This study searches 13 crystals of space group R-3 that contain oxygen for a maximum zone-centre phonon frequency without LO shift of 750.6 cm⁻¹ within 7.0 cm⁻¹. Each candidate is evaluated in turn with MACE-MPA-0+D3(BJ) as implemented in MACE. Previously computed values of the bulk modulus are collected for all candidates in the following table.

```
candidate      bulk modulus (GPa)
La2TiPbO6                   107.5
ScAl3O6                     178.3
AlGaBi2O6                   132.1
Li2NbBiO6                   126.6
NbCuO3                      129.3
Ba6Na2BiAsO12                76.9
ScInO3                      168.0
La2SnPbO6                    83.4
LaMg2TaO6                   151.2
Ca2ScBiO6                   134.5
Li2TaVO6                    154.9
CaPbO3                      114.0
Al3InO6                     175.9
```

In the case of crystals of space group R-3 that contain oxygen, earlier work shows that a higher bulk modulus is largely associated with a higher maximum zone-centre phonon frequency without LO shift, and the search is steered accordingly.

1. The initial calculation, for Li2NbBiO6, returns a maximum zone-centre phonon frequency without LO shift of 730.3 cm⁻¹.
2. As this falls short of the target, a crystal with a higher bulk modulus is chosen next: Ca2ScBiO6, with 134.5 GPa, which gives 685.9 cm⁻¹.
3. The calculation for Ca2ScBiO6 runs against the rule of thumb, moving away from the target, so the bulk modulus cannot be the only guide. We continue with the remaining candidates. Since the result lies below the target, the next candidate should have a higher bulk modulus. The choice is Li2TaVO6 (154.9 GPa), giving 857.6 cm⁻¹.
4. A linear estimate from the last two results suggests that the target corresponds to a bulk modulus near 142.2 GPa. The nearest remaining candidate is LaMg2TaO6, with 151.2 GPa, which yields 754.4 cm⁻¹.

The target is reproduced within the tolerance, and this crystal is accordingly selected.